The goal is to find, among 13 crystals of space group I4/mmm that contain aluminium, one with a Debye temperature of 336.1 K to within 20.0 K. We compute the Debye temperature candidate by candidate, using PBEsol in VASP. Earlier calculations have the mean nearest-neighbour distance for all the candidates, listed below.

```
candidate  mean nearest-neighbour distance (Å)
TiAl3                                     2.70
Al3Ag                                     2.85
Sc4AlN5                                   2.14
NbAl3                                     2.70
Al4CuW                                    2.58
YSc2AlN4                                  2.14
Ti4Al3Cu                                  2.77
VAl3                                      2.64
Al3Cu                                     2.76
Sc3AlN4                                   2.15
Al2Ru                                     2.58
V2Al                                      2.55
TaAl3                                     2.71
```

Earlier results for crystals of space group I4/mmm that contain aluminium show that those with a larger mean nearest-neighbour distance mostly have a lower Debye temperature, so we use that to choose.

First up is Sc3AlN4, at 930.3 K.

The value is too high. A crystal with a larger mean nearest-neighbour distance is taken next, Ti4Al3Cu (2.77 Å), and gives 493.8 K.

The result exceeds the target, and the search turns to a larger mean nearest-neighbour distance. The choice is Al3Ag, at 2.85 Å, which yields 307.1 K.

Between 2.77 Å and 2.85 Å: that's the mean nearest-neighbour distance the wanted crystal should have, judging by the results and the rule we followed. Unfortunately, none of the untried candidates has a mean nearest-neighbour distance in that interval, so there's nothing left to pick. Of the three runs we made, the one that got nearest was for Al3Ag, at 307.1 K.